Task: determine the pressure for which the density of GaAlP2 (R3m) equals 3.29 g/cm³ to within 0.01 g/cm³, using PBEsol calculations in Quantum ESPRESSO 7.5. The runs are restricted to 0, 1.5, 3 and 6 GPa, and no other settings are available.

We start at 0 GPa and obtain 3.25 g/cm³. At present the value is too low. It is known that pressure raises the density, so the search moves to 1.5 GPa. This gives 3.31 g/cm³. The target of 3.29 g/cm³ falls between the results for 0 GPa and 1.5 GPa, which are adjacent settings, yet neither result is within the tolerance. We therefore report the closest, 1.5 GPa, at 3.31 g/cm³. Linear interpolation between the two places the target at roughly 1.0 GPa.